The target is a maximum zone-centre phonon frequency without LO shift of 579.15 cm⁻¹ within 20.00 cm⁻¹. Candidates are 11 crystals of three elements, calculated successively with r2SCAN in the unnamed code. Already known for all candidates is the mean atomic mass, shown below.

<table>
<tr><th>candidate</th><th>mean atomic mass (u)</th></tr>
<tr><td>TiSnO4 (I4_1md)</td><td>38.4</td></tr>
<tr><td>Ag2AuSn (P-6m2)</td><td>132.9</td></tr>
<tr><td>Ta2NbC3 (P-3m1)</td><td>81.8</td></tr>
<tr><td>TiNb2N3 (P-6m2)</td><td>45.9</td></tr>
<tr><td>HfSi4C5 (I-4)</td><td>35.1</td></tr>
<tr><td>SiPN3 (Amm2)</td><td>20.2</td></tr>
<tr><td>ZrGeO4 (I-4m2)</td><td>38.0</td></tr>
<tr><td>InBP2 (P3m1)</td><td>46.9</td></tr>
<tr><td>CaFe2P2 (I4/mmm)</td><td>42.7</td></tr>
<tr><td>AlCuPt2 (I-4m2)</td><td>120.2</td></tr>
<tr><td>TaWO4 (Cmmm)</td><td>71.5</td></tr>
</table>

Guided by earlier results, in which crystals of three elements with a higher mean atomic mass mostly show a lower maximum zone-centre phonon frequency without LO shift, the search proceeds accordingly.

1. The calculation begins with SiPN3 and yields 1150.12 cm⁻¹.
2. The value is too high. Ta2NbC3, with a higher mean atomic mass (81.8 u), gives 664.00 cm⁻¹.
3. The result exceeds the target. Next is AlCuPt2, with a higher mean atomic mass of 120.2 u, which yields 232.05 cm⁻¹.

The search ends without a match. The results so far and the guiding rule place the wanted mean atomic mass between 81.8 u and 120.2 u, but no untried candidate falls in this interval. The closest result is that of Ta2NbC3, at 664.00 cm⁻¹.